## Pressure required for a target lattice parameter c of B2PN (Amm2)

The pressure is sought at which B2PN (Amm2) has a lattice parameter c of 15.070 Å within 0.003 Å. Each run is a PET-OMat-S+D3(BJ) calculation in UPET 0.3.1. Settings other than 0, 1, 2 and 3 GPa are not available.

At 0 GPa, the first result is 15.124 Å. The value so far is too high. Since pressure usually shortens the lattice parameters, the next setting is 2 GPa, which gives 15.086 Å. A linear estimate from the last two runs puts the target near 2.8 GPa. The closest setting available is 3 GPa, which gives 15.071 Å. This meets the target within the tolerance, and no further runs are needed.